Task: find the share of In replaced by Al that brings the mean nearest-neighbour distance of GaIn3Te3Se (Immm) to 2.87 Å. The result may deviate by 0.01 Å. We compute with SevenNet-l3i5 in SevenNet. Only the following settings can be computed: 0, 33.3, 66.7 and 100 %.

We start at 0 %. The result is 2.99 Å. An extreme setting was tried first. The value there is too high. Only one direction is left open. Setting 66.7 % is run next. It yields 2.85 Å. The runs at 0 % and 66.7 % lie on either side of the target. A run at 33.3 %, between them, follows. It returns 2.87 Å. That lies within the tolerance. The search took three runs.